At what pressure does Ta2NbRu4W (P4mm) reach a mean nearest-neighbour distance of 2.6934 Å, within 0.0010 Å? I addressed this with a series of r2SCAN calculations in VASP. Calculations can be carried out only at the following settings: 0, 2, 4 and 8 GPa.

The initial calculation at 0 GPa resulted in 2.6980 Å. The value obtained so far was too high. Since pressure usually brings the atoms closer together, I chose 2 GPa as the next setting, which gave 2.6930 Å.

With this value inside the tolerance, I stopped the search after two runs in total. From the runs performed, I estimate that exactly 2.6934 Å corresponds to about 1.84 GPa.